This search seeks the biaxial strain in the (100) plane for which CrPtS4 (P2/m) has a volume per atom of 18.926 Å³, with a tolerance of 0.030 Å³. Each run is an rVV10 calculation performed in the unnamed code. Within this study, a crystal can be evaluated at 0, +1, +2 and +3 % only.

The initial setting is 0 %. This gives 18.370 Å³. The result up to this point is too low. Given that stretching a crystal usually gives it more volume, the setting +1 % is examined next. It gives 18.544 Å³.

Drawing a straight line through the two most recent points, one expects the target at roughly +3.2 %. The run at +3 %, the nearest available setting, gives 18.909 Å³. With this result inside the tolerance, the search is complete after three runs.